At which biaxial strain in the (11-20) plane does the density of GaN (wurtzite) reach 6.045 g/cm³, within 0.020 g/cm³? We answer this with PBE calculations in Quantum ESPRESSO. The accessible settings are restricted to -3, -1.5, 0, +1.5 and +3 %.

A first calculation at 0 % yields 5.918 g/cm³. With the value too low, the next step follows from physics: stretching a crystal usually lowers its density. Hence −1.5 %, giving 6.040 g/cm³. This meets the target of 6.045 g/cm³ within tolerance, ending the search after two runs.